## On finding a specified volume per atom among crystals that contain manganese

Among 12 crystals that contain manganese, we seek a crystal whose volume per atom equals 10.38 Å³ to within 0.50 Å³. Candidates are calculated one after the other with PBEsol, using the unnamed plane-wave code.

The following table lists the candidates together with the mean atomic mass of each, already known.

| candidate | structure | mean atomic mass (u) |
|---|---|---|
| YTa3Mn3Ge6 | P6mm | 94.8 |
| MnCoNi2 | Pmmm | 57.8 |
| MnFe2Pd8Pt | Pmm2 | 101.1 |
| Mn3Co2IrGe6 | Cmmm | 75.9 |
| HfMnGe | P-62m | 102.0 |
| MnCd3S4 | Pmm2 | 65.1 |
| Mn2Cd3Te5 | R-3m | 108.5 |
| SrMn2BiO6 | I4mm | 50.2 |
| Y2MnCoO6 | P-6m2 | 38.8 |
| MnFeNi | P3m1 | 56.5 |
| MnFe2Ni12Pd | R-3m | 61.1 |
| LiNbMnO4 | P4_322 | 31.3 |

For crystals that contain manganese, previous calculations indicate that the volume per atom is mostly larger where the mean atomic mass is higher. The candidates are selected on this basis.

The first candidate is HfMnGe, whose volume per atom comes out as 15.49 Å³. The result exceeds the target. The next candidate is therefore Mn3Co2IrGe6, whose mean atomic mass is lower at 75.9 u. Its result is 14.55 Å³. Being above the target, the result points to a crystal with a lower mean atomic mass. For MnFeNi, with 56.5 u, the calculation gives 10.18 Å³. The target is met by MnFeNi, whose result is 10.18 Å³. In all, three runs were required.